At which share of La replaced by Y does the density of LaScO3 (Pnma) come to 5.7 g/cm³, within 0.1 g/cm³? Calculations with SevenNet-0, carried out in SevenNet 0.13.0, are used to answer this. A run may be performed at each of the settings 0, 25, 50, 75 and 100 %, but at no other setting.

A first run is made at 25 %. It gives 5.5 g/cm³. The result lies below the target, and one run alone does not indicate the direction of change. A second run at 0 % gives 5.7 g/cm³. This lies within the tolerance of the target value, and no further runs are needed.